This search looked for the share of S replaced by Se that brought the mean nearest-neighbour distance of PtS (rock salt) to 2.54 Å, within 0.01 Å, using BEEF-vdW calculations in VASP. Runs were possible only at 0, 25, 50, 75 and 100 %.

The starting point was 25 %, where the value came out as 2.58 Å. The value exceeded the target, and one run alone gave no direction. A run at 0 % followed and gave 2.54 Å. The result matched the target of 2.54 Å within the tolerance, and no further runs were made.